Goal of this search: a mean nearest-neighbour distance of 2.567 Å for Zn2NiPd (Pmmm), with a tolerance of 0.001 Å. The setting varied is shear strain between [100] and [001]. Calculations use PBE in the unnamed plane-wave code. We may pick from 0, +1.2, +2.4 and +3.6 %. No other setting can be run.

At 0 %, the first run gives 2.576 Å. The first run used the setting at one end of the range. Its result was too high. Only settings on one side remain, so +1.2 % comes next. It gives 2.567 Å. The result matches 2.567 Å within the tolerance. We stop here.